At which pressure does the volume per atom of ReMoTe2S2 (P-6m2) come to 20.475 Å³, within 0.100 Å³? Calculations with rev-vdW-DF2, carried out in CP2K 2026.2, are used to answer this. Only the settings 0, 1.5, 3, 4.5 and 6 GPa are available for the runs.

A first run is made at 3 GPa. It gives 20.838 Å³. With the value too high, the choice of the next setting follows from physics: pressure lowers the volume per atom. The run at 4.5 GPa gives 20.420 Å³. This is within the tolerance, and the search ends here.